# Searching among films with (311) faces for a chosen work function

Among 15 films with (311) faces, we look for one with a work function of 2.63 eV, within 0.08 eV. The work function is calculated for one candidate at a time with PBEsol in VASP.

Here is the mean nearest-neighbour distance for each candidate, as found in earlier calculations.

```
candidate      crystal structure                     film  mean nearest-neighbour distance (Å)
Ag2Au5(311)                    –   9 Å, Ag at the surface                                2.804
Al2Pd(311)          antifluorite                    8.9 Å                                2.494
AuGe2(311)                     –   8 Å, Ge at the surface                                2.584
Al(311)                      fcc                    8.5 Å                                2.754
CoSi2(311)              fluorite                    6.4 Å                                2.278
Au2Ge3Sn(311)                  –   8 Å, Sn at the surface                                2.613
AlAu2Ge3(311)                  –   8 Å, Al at the surface                                2.582
Au(311)                      fcc                    8.6 Å                                2.800
Cu(311)                      fcc                   10.7 Å                                2.473
Al2Au5(311)                    –   9 Å, Al at the surface                                2.595
Ti2Al7(311)                    –  11 Å, Ti at the surface                                2.707
Mg(311)                      fcc                    6.8 Å                                3.087
Pd(311)                      fcc                   10.5 Å                                2.681
Sr(311)                      bcc                    6.5 Å                                3.977
La(311)                      fcc                   10.8 Å                                3.505
```

Previous results for films with (311) faces point to a pattern. Those with a larger mean nearest-neighbour distance tend to have a smaller work function, and this pattern steers the search.

We start with Al2Pd(311). Its work function is 4.39 eV. This is too high, so the next candidate should have a larger mean nearest-neighbour distance: La(311), with 3.505 Å. It gives 3.00 eV. A straight line through the last two results puts the target at a mean nearest-neighbour distance of about 3.774 Å. Of the candidates left, Sr(311) comes nearest (3.977 Å), and it gives 2.61 eV. This is close enough to the target of 2.63 eV, so this crystal is the one the search was looking for, found after three runs.